The question for HfTi3C3N (R3m) is at which biaxial strain in the (0001) plane its density reaches 7.70 g/cm³, within 0.01 g/cm³. We answer it with GFN1-xTB calculations in tblite 0.8.0. We can run the calculations at -1.5, -1, -0.5 and 0 % and at no other settings.

Starting point: 0 %, which gives 7.65 g/cm³.

So far the result is too low. We know that stretching a crystal usually lowers its density, so that points to −0.5 % as the next setting. It gives 7.70 g/cm³. That is inside the tolerance, so the search stops here after two runs.